Our aim is to tune the pressure until the static permittivity of K5ICl4 (R-3m) equals 4.3 within 0.1, with every step computed using PBEsol in VASP 6.6.1. For this question we are restricted to runs at 0, 1, 2 and 4 GPa.

We begin at 0 GPa, where the calculation yields 5.4. With the first setting at the end of the range giving a value that is too high, there is only one direction left in which to look. The search therefore continues with 2 GPa, which yields 4.6. Since the value moved toward the target but fell short, we go on to 4 GPa and obtain 4.3. Since this is within the tolerance, no further runs are needed, and the search ends after three runs.